Using rigid-ion Morse in LAMMPS, I look for the pressure at which MgCu2SiO4 (P-3m1) reaches a mean nearest-neighbour distance of 1.831 Å, within 0.001 Å. The settings I can compute are limited to 0, 2, 4 and 6 GPa.

My first run is at 0 GPa. It gives 1.848 Å. So far the result is too high. Because pressure usually brings the atoms closer together, the next run used 4 GPa. It gives 1.836 Å. Fitting a straight line to the last two runs, I expect the target near 5.7 GPa. The run at 6 GPa, the nearest option, gives 1.831 Å. It matches the target of 1.831 Å within the tolerance. Search complete.